**Finding the right share of Zr replaced by Li for a chosen lattice parameter a in ZrN (rock salt)**

We look for the share of Zr replaced by Li that gives ZrN (rock salt) a lattice parameter a of 4.571 Å, within 0.001 Å. Each run is an r2SCAN calculation in the unnamed code. Runs were possible at a fixed set of settings only. These were 0, 3.7, 6.25 and 12.5 %.

At 12.5 %, the calculation gives 4.560 Å. A value that is too low at an end of the range leaves just one direction to go. So the search moves to 3.7 %. This run gives 4.578 Å. A straight line through the last two runs hits the target at about 7.1 %. The nearest available setting is 6.25 %. It gives 4.571 Å. The value is within the tolerance. No further runs are needed.